**Screening crystals of space group I-4 by minimum direct gap**

There are 9 candidates, all crystals of space group I-4. The goal is a minimum direct gap of 7.50 eV, with a tolerance of 0.20 eV. Calculations use HSEsol in VASP, one crystal at a time. All crystal structures come from an earlier relaxation with PBE. Each candidate's mean atomic mass is listed below. No calculation is needed for it.

| candidate | mean atomic mass (u) |
|---|---|
| SiCO4 | 17.3 |
| VBi2AsO8 | 56.0 |
| AlPO4 | 20.3 |
| SiO2 | 20.0 |
| SnSiO4 | 35.1 |
| K2CdSiSe4 | 66.8 |
| SnO2 | 50.2 |
| VBi2SbO8 | 59.9 |
| Ti5SiN8 | 27.1 |

For crystals of space group I-4, mean atomic mass and minimum direct gap tend to move in opposite directions. Earlier results show a higher mean atomic mass mostly paired with a smaller minimum direct gap. This steers the choice.

The search starts with SnSiO4. The result is 5.11 eV. The result is too low. Next is SiCO4, with a lower mean atomic mass (17.3 u). It gives 9.08 eV. Linear estimate for the mean atomic mass: about 24.4 u. Nearest remaining candidate: Ti5SiN8, at 27.1 u. Result: 2.24 eV. The linear estimate calls for a mean atomic mass near 19.6 u. The closest remaining candidate is SiO2, with 20.0 u. The result is 7.46 eV. This is the crystal that was looked for. The search took four runs.